For Pt3Se4S2 (R3), the share of Se replaced by Te is sought at which the formation energy equals -0.3704 eV/atom within a tolerance of 0.0020 eV/atom. The calculations use PBEsol in VASP 6.6.1. At settings other than 0, 25, 50, 75 and 100 %, no runs could be done.

At 75 %, the first calculation yields -0.3833 eV/atom.

The value lies below the target. To establish the direction of change, a further run is made at 50 %, which yields -0.3867 eV/atom.

The result moved away from the target. A run on the other side, at 100 %, yields -0.3690 eV/atom.

This result is close enough to the target of -0.3704 eV/atom, so the search stops here, after three runs in total.